**Finding a match for a given Debye temperature in crystals that contain aluminium**

Task: find which of 9 crystals that contain aluminium has a Debye temperature of 772.8 K, within 20.0 K. The Debye temperature is calculated for one candidate at a time, with PBE in VASP. Earlier calculations give the volume per atom of each candidate:

| candidate | volume per atom (Å³) |
|---|---|
| Al3AsP2 (Imm2) | 21.703 |
| Sc2AlGaN4 (R3m) | 10.336 |
| AlNiCu2 (P3m1) | 12.416 |
| Ca2TaAlO6 (P4/mmm) | 11.874 |
| Al5As2PN2 (R3m) | 17.378 |
| Al4AsP3 (P-43m) | 21.494 |
| AlMo (Cmmm) | 15.322 |
| GaAl3N4 (Pm) | 10.913 |
| Al2CuRh (P4/mmm) | 13.473 |

The choice follows a trend seen in earlier results. For crystals that contain aluminium, those with a larger volume per atom mostly have a lower Debye temperature. The first run is on Ca2TaAlO6. It gives 634.6 K. Too low, so we look for a smaller volume per atom. Sc2AlGaN4 has 10.336 Å³. It gives 774.8 K. This is the crystal that was looked for. The search ends after two runs.